Target ionisation energy: 4.73 eV, within 0.09 eV. Candidates: 13 films that contain titanium. Calculated one by one, PBE, GPAW 26.7.0. The table lists the band gap for each candidate. These values come from earlier calculations.

```
candidate,crystal structure,film,band gap (eV)
Ti2N2O(010),Cc,7.7 Å,1.73
TiCu4S4(001),I-42m,10.7 Å,0.91
Sc2TiSiO7(010),Cm,8.8 Å,3.84
TiZnO3(11-20),R3c,7.7 Å,2.63
K2TiF6(10-10),P-3m1,5.0 Å,4.76
TiSi3C4(11-20),P3m1,6.3 Å,1.10
TiO2(001),C2/m,6.3 Å,2.52
TiWO5(100),Pmn2_1,3.8 Å,2.69
Zr3Ti2O10(100),–,"9 Å, Ti at the surface",1.67
Sr2HfTiO6(100),I4/m,8.5 Å,2.91
TiPdSi2(010),Pmc2_1,4.8 Å,0.24
HfTiO4(110),I4_1/amd,4.8 Å,3.11
Rb2TiCl6(111),Fm-3m,11.8 Å,2.24
```

For films that contain titanium, a larger band gap mostly goes with a higher ionisation energy. That is from earlier results. We use it to pick the next candidate. First calculation, TiSi3C4(11-20): 4.90 eV. Too high. Next comes TiCu4S4(001), whose band gap is smaller at 0.91 eV. Its result is 5.57 eV. Wrong direction with TiCu4S4(001), despite its band gap. Keep searching. Over target, so smaller band gap next. Candidate TiPdSi2(010), band gap 0.24 eV. Result: 4.68 eV. The crystal we looked for is found. The search ends.